# Crystals that contain phosphorus: selection by basal-plane lattice thermal conductivity at 300 K

Target: a basal-plane lattice thermal conductivity at 300 K of 33.48 W/(m K), within 1.00 W/(m K). Candidates: 13 crystals that contain phosphorus. Each is calculated in turn with PET-OMAD-S+D3(BJ), using UPET 0.3.1.

The mean atomic mass of each candidate is already known:

```
candidate  structure  mean atomic mass (u)
BPO4             I-4                 17.63
MgGeP2         I-42d                 39.72
Al5GaP6        P-4m2                 32.54
Al2GaInP4      I-42m                 45.30
Al2GaP3         P3m1                 36.10
AlGaIn2P4        R3m                 56.28
AlInP2         P-4m2                 50.94
Ga2SbP         P-4m2                 73.05
GaAlP2          P3m1                 39.66
AlGaIn4P6       P3m1                 61.82
AlGa3P4          R3m                 45.01
Zn2SiGeP4        I-4                 44.42
Al2SbP         P-4m2                 51.67
```

Since earlier results for crystals that contain phosphorus mostly pair a higher mean atomic mass with a lower basal-plane lattice thermal conductivity at 300 K, the search is guided by the mean atomic mass.

The search starts with GaAlP2, which gives 49.71 W/(m K). The value exceeds the target, so the choice moves to a higher mean atomic mass. AlGaIn2P4 (56.28 u) gives 32.49 W/(m K). This is the crystal sought, and the search stops here after two runs.